## Search among crystals that contain potassium for a specified minimum direct gap

A crystal with a minimum direct gap of 2.593 eV, within a tolerance of 0.300 eV, is sought among 13 crystals that contain potassium. Calculations are performed one crystal at a time, with TPSS in VASP. Values of formation energy from earlier calculations are given for all candidates in the following table.

| candidate | formation energy (eV/atom) |
|---|---|
| K2Mg2SbP (P4mm) | −0.644 |
| KYS2 (R-3m) | −1.990 |
| KCdF3 (cubic perovskite) | −2.409 |
| K2PtBr6 (Fm-3m) | −1.064 |
| KBiS2 (R-3m) | −0.849 |
| KGeI3 (cubic perovskite) | −0.868 |
| K2PtI6 (Fm-3m) | −0.844 |
| KLiTe (P4/nmm) | −1.142 |
| KSbS2 (R-3m) | −0.717 |
| KHgF3 (cubic perovskite) | −1.925 |
| Rb2KAlF6 (Fm-3m) | −3.179 |
| K2PtH6 (Fm-3m) | −0.351 |
| KMgF3 (cubic perovskite) | −3.293 |

The choice of candidates is guided by earlier results for crystals that contain potassium, in which a higher formation energy mostly goes with a smaller minimum direct gap.

Starting with KGeI3, a value of 0.563 eV was obtained. Being below the target, the result points to a lower formation energy. For KHgF3 (formation energy −1.925 eV/atom), the calculation gave 3.101 eV. Since the value was above the target, KLiTe was tried next, with a higher formation energy of −1.142 eV/atom. The result was 2.677 eV. The target of 2.593 eV is thereby met within the tolerance, and this crystal is identified as the one sought.